For GaSBr (sheet), the share of S replaced by As is varied until the calculated film height equals 5.85 Å within 0.02 Å. All runs use PBEsol in GPAW. Calculations are available only at the settings 0, 8.33, 12.5 and 25 %.

At 0 %, the first calculation yields 5.58 Å.

The result of the first run, made at an end of the range, is too low. Only settings on one side are left, and 8.33 % comes next, giving 5.81 Å.

The value moved toward the target without reaching it. Continuing in the same direction, a run at 12.5 % gives 5.86 Å.

That result is within the tolerance, and the search is complete after three runs.

Between the runs, an interpolated estimate gives about 11.67 % as the setting for exactly 5.85 Å.